Among 13 crystals of space group Cm, a crystal with a density of 5.4 g/cm³ ± 0.2 g/cm³ is sought. Candidates are calculated one by one with r2SCAN in VASP.

Each candidate is listed with its mean atomic mass, which is already known.

| candidate | mean atomic mass (u) |
|---|---|
| Nb2SnPb3O9 | 71 |
| MgZnHgTe3 | 112 |
| Hf3VO8 | 60 |
| Si2Sn | 58 |
| Si7GeC6 | 24 |
| Si3Ge2Sn3 | 73 |
| AlGa2As2P | 58 |
| Ge11Sn | 76 |
| TiNb2Mo5 | 89 |
| Mg5PbTe2Se4 | 75 |
| KPH2SeO3 | 25 |
| Si5PbC6 | 35 |
| In3Cu5O4 | 61 |

In earlier results for crystals of space group Cm, mean atomic mass and density mostly rise together, with a higher mean atomic mass corresponding to a higher density. Candidates are chosen accordingly. Starting with Si2Sn gives 3.9 g/cm³. This is too low, so a crystal with a higher mean atomic mass is next: Ge11Sn, with a mean atomic mass of 76 u. It gives 5.3 g/cm³. This meets the target within the tolerance, and the search among the crystals ends here.